# Choosing among crystals with the rock-salt structure by their volumes per atom

We search 12 crystals with the rock-salt structure for a volume per atom of 19.86 Å³, allowing 0.80 Å³. The candidates are calculated one after another with r2SCAN, using the unnamed code.

The following table gives the known mean atomic mass for each candidate.

| candidate | mean atomic mass (u) |
|---|---|
| CsCl | 84.18 |
| HgTe | 164.09 |
| GaN | 41.87 |
| NaCl | 29.22 |
| RuSb | 111.41 |
| PbO | 111.60 |
| NiSi | 43.39 |
| CdBr | 96.16 |
| BN | 12.41 |
| ScTl | 124.67 |
| CdS | 72.23 |
| SiC | 20.05 |

Earlier results for crystals with the rock-salt structure show that those with a higher mean atomic mass mostly have a larger volume per atom. This guides the choice. For the first candidate, CsCl, the calculation gives 42.95 Å³. The result is above the target. We therefore turn to a crystal with a lower mean atomic mass, namely SiC (20.05 u), and obtain 8.16 Å³. A linear estimate based on the last two results points to a mean atomic mass of about 41.62 u. We take GaN, whose mean atomic mass of 41.87 u is closest among those left, and get 9.37 Å³. The value falls short of the target, which points to a crystal with a higher mean atomic mass. CdS has 72.23 u, and its calculation gives 20.30 Å³. No further crystals need to be checked, since this one is within the tolerance of the target.